The question is this. At which strain along [001] under uniaxial stress does the density of Ta3NbC4 (Pmm2) reach 12.159 g/cm³, within 0.006 g/cm³? Calculations with PET-MAD-S 1.6 in UPET will answer it. Calculations are available only at the following settings: 0, +0.5, +1 and +1.5 %.

A first calculation at +1.5 % yields 12.120 g/cm³. The current value is too low. We recall that stretching a crystal usually lowers its density. This points to +1 % as the next setting, and the calculation gives 12.159 g/cm³. The result is close enough to 12.159 g/cm³. The search is complete after two runs.